This search looks for the share of Ni replaced by Fe at which the lattice parameter a of Ni4Si3Ge (R3) equals 6.3464 Å within 0.0020 Å. Each run is a PBEsol calculation in VASP. In this workflow I am limited to the settings 0, 6.25, 12.5 and 25 %.

Starting at 25 %, I get 6.3167 Å. Because the first run, at the end of the range, gave a value that was too low, I could only move in one direction. I chose 12.5 % and obtained 6.3451 Å. This result is close enough to the target of 6.3464 Å, and I end the search after two runs.